Finding the biaxial strain in the (001) plane that gives SrCaTiPbO6 (I-4) a chosen density

Calculations with PBEsol in the unnamed code are used to find the biaxial strain in the (001) plane at which SrCaTiPbO6 (I-4) has a density of 6.394 g/cm³. A deviation of up to 0.010 g/cm³ is accepted. Runs can only be done at -2.25, -1.5, -0.75 and 0 %.

The search starts at -2.25 %. The result is 6.418 g/cm³. The current result is too high, and stretching a crystal usually lowers its density. The search therefore continues with -1.5 %, which gives 6.356 g/cm³. The search ends without a match. Between -2.25 % and -1.5 %, two adjacent settings, the result passes 6.394 g/cm³, yet neither lands within the tolerance. -2.25 % comes closest, giving 6.418 g/cm³. Interpolating linearly between them gives a setting of about -1.96 %.